The question here is which of 14 films that contain molybdenum has a density of states near the Fermi level of 1.32 states/eV per atom, within 0.03 states/eV per atom. The density of states near the Fermi level is calculated for one candidate at a time with PBEsol in VASP 6.6.1. Values of the mean nearest-neighbour distance, known from earlier calculations, are collected below for all candidates.

| candidate | crystal structure | film | mean nearest-neighbour distance (Å) |
|---|---|---|---|
| MoO2(100) | rutile | 11.5 Å | 1.926 |
| NiMo(101) | P4/mmm | 8.6 Å | 2.542 |
| Co2MoB4(001) | – | 12 Å, Co at the surface | 1.923 |
| WMoSi3Ge(110) | P4mm | 9.1 Å | 2.528 |
| RuMo(11-20) | WC type | 5.5 Å | 2.570 |
| WMoO4(010) | Cmmm | 14.0 Å | 1.949 |
| Fe2MoB4(001) | Immm | 18.8 Å | 1.934 |
| TiMo(110) | CsCl type | 6.6 Å | 2.664 |
| HfMoSi(010) | Pnma | 6.9 Å | 2.554 |
| Fe2Co3Mo(010) | – | 12 Å, Mo at the surface | 2.405 |
| Cr2MoB3(001) | – | 9 Å, Mo at the surface | 1.956 |
| TaMoC2(100) | Imm2 | 4.4 Å | 2.074 |
| TaWMo(100) | Fmm2 | 7.9 Å | 2.606 |
| MoAs(11-20) | P6_3/mmc | 6.6 Å | 2.468 |

Within films that contain molybdenum, earlier results show that the density of states near the Fermi level is mostly higher where the mean nearest-neighbour distance is larger. This tendency guides the selection.

1. A first calculation for WMoSi3Ge(110) yields 0.50 states/eV per atom.
2. To bring the value up, the next candidate is TiMo(110), whose mean nearest-neighbour distance is larger at 2.664 Å. The result is 1.31 states/eV per atom.

This crystal is therefore the one that was sought.